Calculations with PBEsol in the unnamed code seek the biaxial strain in the (0001) plane at which the in-plane stress of Mg (hcp) equals 1.9 GPa, within 0.2 GPa. Runs can be made at -3, -1.5, +1.5 and +3 % only.

The search starts at -1.5 %. This gives -0.6 GPa. The last result was too low. In general, more stretching needs more tensile stress. This led to +3 % as the next setting, with a result of 1.9 GPa. The result lies within the tolerance. No further runs were needed.